Screening crystals that contain silicon for a specified minimum direct gap

It was to be found which of 15 crystals that contain silicon reaches a minimum direct gap of 2.91 eV, within 0.20 eV. For this, the candidates were calculated one at a time with PBEsol, using GPAW. The table below gives the formation energy for each candidate, as obtained in earlier calculations.

```
candidate   structure  formation energy (eV/atom)
ZrSi2GeO8        C2/m                       -2.54
SiSn6O8         F-43m                       -1.60
SiO2           Pna2_1                       -2.77
SiGe3             R3m                        0.01
In4Si3O12       I-43d                       -2.01
Si3Ge7           Imm2                        0.02
ZrSiO4         I4_1md                       -2.94
Y2Si2O7          C2/m                       -3.27
Zn4SiGeO8         I-4                       -1.80
HfSiGePbO8         P2                       -2.09
SnSiO4           Fmmm                       -1.96
ZrSi3O8            C2                       -2.86
SiSn5C6          P31m                        0.60
Sr3SiS           P3m1                       -0.76
Si9Ge            Imm2                        0.01
```

The candidates were chosen with the help of earlier results for crystals that contain silicon, in which a higher formation energy mostly goes together with a smaller minimum direct gap.

For Y2Si2O7, the first candidate, the minimum direct gap came out as 4.85 eV. The result exceeded the target, and Zn4SiGeO8, whose formation energy was -1.80 eV/atom, was chosen for its higher formation energy. It gave 2.40 eV. A straight line through the last two results puts the target at a formation energy of about -2.11 eV/atom. Of the candidates left, HfSiGePbO8 comes nearest (-2.09 eV/atom), and it gave 1.59 eV. The result for HfSiGePbO8 moved away from the target, against the rule of thumb, so the formation energy is not all that counts. The search was continued. To bring the result up, ZrSiO4 was taken next, as its formation energy of -2.94 eV/atom is lower. It gave 2.92 eV. The tolerance is met, so this is the crystal that was being looked for.